### Choosing the pressure that gives Ti2GePbO6 (P4/mmm) its target minimum direct gap

We seek the pressure at which Ti2GePbO6 (P4/mmm) has a minimum direct gap of 1.838 eV (tolerance 0.006 eV). The minimum direct gap is calculated with TPSS, using VASP. All structures were first relaxed using PBEsol. Restrict the search to 0, 5, 10 and 20 GPa, since these are the only settings at which runs can be carried out.

Run 1 at 0 GPa: 1.893 eV. The first run, at the outermost setting, gave a value that is too high. With that, the search can only move in one direction. Next comes 5 GPa, with a result of 1.866 eV. A straight line through the last two runs reaches the target at about 10.2 GPa. The nearest available setting is 10 GPa, which gives 1.837 eV. That is close enough to the target, so we stop here.